Which of 11 crystals of three elements has an elastic constant C44 of 93.23 GPa, within 3.00 GPa? Candidates are calculated one at a time with MACE-MPA-0 in MACE.

The following mean nearest-neighbour distances come from earlier calculations on the candidates.

| candidate | structure | mean nearest-neighbour distance (Å) |
|---|---|---|
| Cr2Fe2C | P4/mmm | 2.0237 |
| NaMg14Ta | P-6m2 | 3.0895 |
| InAgSe2 | P3m1 | 2.6175 |
| CoCuMo6 | Pm-3 | 2.5113 |
| Ga2SbP | P-4m2 | 2.4799 |
| ZrZnSi | P-62m | 2.5921 |
| Hf3VN4 | Pm-3m | 2.2334 |
| Hf3Ta2Al3 | P6_3/mcm | 2.7710 |
| MgZn5Se6 | R3 | 2.4982 |
| NdYO3 | P3m1 | 2.3334 |
| BaTiO3 | R3m | 2.0579 |

In earlier results on crystals of three elements, mean nearest-neighbour distances and elastic constants C44 mostly move in opposite directions, a larger mean nearest-neighbour distance going with a lower elastic constant C44. The search relies on this. First, NdYO3 is calculated. Its elastic constant C44 is 69.62 GPa. This is too low, so the next candidate has a smaller mean nearest-neighbour distance: BaTiO3, with 2.0579 Å. It gives 37.62 GPa. For BaTiO3, the result moved the wrong way despite its mean nearest-neighbour distance, so the rule of thumb is not exact. The search goes on. Since the value is too low, the next candidate is Cr2Fe2C, whose mean nearest-neighbour distance is smaller (2.0237 Å). Result: 94.88 GPa. With this crystal the target 93.23 GPa is met, and the search ends after three runs.